Using r2SCAN in GPAW 26.7.0, we determined the strain along [001] under uniaxial stress required for the mean nearest-neighbour distance of Ir3Ge7 (Im-3m) to equal 2.5307 Å within 0.0005 Å. Runs are available at -1, -0.5, 0, +0.5 and +1 % and at no other settings.

At +1 %, the initial run gave a value of 2.5399 Å.
The next setting, 0 %, was selected on physical grounds: the value so far was too high, and stretching a crystal usually moves its atoms apart. This run gave 2.5352 Å.
A straight line through the last two points reaches the target at about -0.96 %. The nearest available setting is -1 %, which gave 2.5306 Å.
With this value inside the tolerance, the search was concluded.